**Finding the biaxial strain in the (0001) plane at which Zr2PtS6 (P-31m) reaches a target onset of strong absorption**

For Zr2PtS6 (P-31m), which biaxial strain in the (0001) plane brings the onset of strong absorption to 2.37 eV? We accept a result within 0.01 eV. Calculations are done with HSE06+D3, using VASP. Only -1, 0, +1 and +2 % can be used as settings.

First run: 0 %. Result: 2.33 eV.

The value is too low. We do not yet know the direction, so we try +1 %. This gives 2.37 eV.

Close enough. The search stops after two runs.